Calculations with HSEsol in the unnamed code are run on 14 crystals of space group R3m in turn. The aim is a minimum direct gap of 2.3 eV. The tolerance is 0.1 eV. The crystal structures were relaxed beforehand with PBE. The mean atomic mass of every candidate is already known and is listed below.

| candidate | mean atomic mass (u) |
|---|---|
| Al2Ga2AsP3 | 45 |
| YSc3GaN5 | 36 |
| Al2AsP | 40 |
| YSc3AlN5 | 32 |
| Al2SbP | 52 |
| Al3GaInAs5 | 64 |
| YSc2Al2N5 | 30 |
| Al2In2Sb3As | 90 |
| Cd2TeSe | 108 |
| AlAgSeS | 61 |
| Ti2AlNi2P | 45 |
| GaInCdO4 | 52 |
| In5As2P3 | 82 |
| YSc2Ga2N5 | 39 |

The choice of candidates is guided by earlier results for crystals of space group R3m. In these, the minimum direct gap is mostly smaller when the mean atomic mass is higher. The search starts with Ti2AlNi2P. The result is 0.7 eV. The result lies below the target. The search moves to a lower mean atomic mass. The next candidate is YSc2Al2N5, with 30 u. It yields 2.4 eV. This crystal meets the tolerance. The search among candidates is complete.